There are 12 crystals with the zinc-blende structure to choose from. We want one whose lattice parameter a is 4.8022 Å, within 0.0800 Å, and we calculate one candidate at a time with PBEsol in VASP. We start from what is known. The following table lists the mean atomic mass of each candidate.

| candidate | mean atomic mass (u) |
|---|---|
| FeO | 36 |
| SnTe | 123 |
| CrGe | 62 |
| HgTe | 164 |
| TaC | 96 |
| ScAs | 60 |
| GaSe | 74 |
| NbC | 52 |
| PdTe | 117 |
| MnTe | 91 |
| FeTe | 92 |
| TiN | 31 |

For crystals with the zinc-blende structure, earlier results suggest a pattern. Where the mean atomic mass is higher, the lattice parameter a is mostly larger as well. We let this guide the search.

The search opens with FeO, whose lattice parameter a turns out to be 4.5413 Å. The result falls short of the target. So we look for a higher mean atomic mass and take NbC, with 52 u. Its result is 4.7983 Å. That is close enough to 4.8022 Å, and the search ends with this crystal.